Which biaxial strain in the (001) plane gives Al2GeSe (I-42d) a density of 3.681 g/cm³, within 0.006 g/cm³? Calculations with MS1 in VASP 6.6.1 settle this. Only -2.4, -1.6, -0.8 and 0 % are available as settings for the runs.

Starting at 0 %, we obtain 3.570 g/cm³.

With the value too low, we turn to −0.8 %, because stretching a crystal usually lowers its density. This run gives 3.607 g/cm³.

From the last two runs, a linear estimate gives about −2.40 %. The nearest setting we can use is −2.4 %, and it gives 3.681 g/cm³.

With this result inside the tolerance, the search is complete.

All runs from this page appear in the following table in the order in which they were made.

```
strain (%),density (g/cm³)
0,3.570
-0.8,3.607
-2.4,3.681
```